A search among crystals of four elements for a given Debye temperature

Among 8 crystals of four elements, we look for a Debye temperature of 230.0 K, within 10.0 K, and run PET-MAD-S 1.6 in UPET 0.3.1 on one candidate at a time.

The known mean atomic mass of all candidates appears in the table below.

| candidate | mean atomic mass (u) |
|---|---|
| Pd4Sb4TeSe3 (R3) | 106.4 |
| TiTa2CN2 (P-6m2) | 75.0 |
| AlGa2In3N6 (Cm) | 49.6 |
| Pd4Bi4Te3Se (R3) | 143.6 |
| CsGeI2F (P4/mmm) | 95.7 |
| GaCuSeS (P-4) | 61.1 |
| Cd2Sn2AsP3 (C2) | 78.8 |
| GaIn2Sb2As (Cm) | 103.0 |

Earlier results for crystals of four elements show that those with a higher mean atomic mass mostly have a lower Debye temperature. This guides the choice of candidates.

TiTa2CN2 comes first and gives 565.7 K.

The result exceeds the target. We therefore pick Pd4Bi4Te3Se, whose mean atomic mass is higher at 143.6 u, and obtain 194.9 K.

The result falls short of the target. We therefore pick Pd4Sb4TeSe3, whose mean atomic mass is lower at 106.4 u, and obtain 230.7 K.

It is the crystal the search is after, so no further candidate is checked.